For YAl2 (cubic Laves) I wanted the share of Y replaced by La at which the density reaches 5.0 g/cm³, within 0.1 g/cm³. I searched for it with PET-OMAD-S calculations in UPET 0.3.1. The available settings are 0, 25, 50, 75 and 100 %. No runs are possible between or beyond these values.

I started at 75 %, which gave 4.7 g/cm³. The result lies below the target, but one run says nothing about the direction, so I added a run at 50 %. That gave 4.5 g/cm³.

Wrong direction. On the other side, at 100 %, I got 5.0 g/cm³. Since this lies within the tolerance, no further runs were needed. The search took three runs in total.